Selection of a crystal from crystals that contain aluminium by its minimum direct gap

We screen 12 crystals that contain aluminium for a minimum direct gap of 2.7 eV, allowing 0.1 eV, with sequential r2SCAN calculations in GPAW. The crystal structures come from a prior relaxation with PBEsol. The table below lists the mean atomic mass, which we know in advance for all candidates.

| candidate | structure | mean atomic mass (u) |
|---|---|---|
| Al2AsP | F-43m | 40.0 |
| AlGa5Sb6 | Pm | 92.2 |
| AlBN2 | C2 | 16.5 |
| Sc2AlInN4 | Pmmm | 36.0 |
| Al2AsP | P3m1 | 40.0 |
| Na2AlGaO4 | P-3m1 | 25.8 |
| ScAl2InO6 | P-3m1 | 31.0 |
| Ga3AlN4 | Cm | 36.5 |
| BaAlGeH | P3m1 | 59.5 |
| Al2GaP3 | Cc | 36.1 |
| AlGa5N6 | P31m | 38.3 |
| AlGa2N3 | R3 | 34.7 |

The choice of candidates follows a trend seen in earlier results for crystals that contain aluminium. In these, a higher mean atomic mass usually comes with a smaller minimum direct gap.

For AlGa5Sb6, the first candidate, the calculation gives 0.7 eV. The value falls short of the target. We therefore choose Al2AsP (F-43m), whose mean atomic mass is lower at 40.0 u, and obtain 1.8 eV. This is too low, so we turn to a crystal with a lower mean atomic mass: AlBN2, with a mean atomic mass of 16.5 u, gives 3.2 eV. A linear estimate from the last two results places the target near a mean atomic mass of 24.9 u. The nearest remaining candidate, Na2AlGaO4 with 25.8 u, yields 2.1 eV. The search does not yield a crystal. By the guiding rule and the computed results, a suitable crystal has a mean atomic mass above 16.5 u and below 25.8 u. None of the candidates left untried meets this condition. The nearest value among the results belongs to AlBN2 and amounts to 3.2 eV.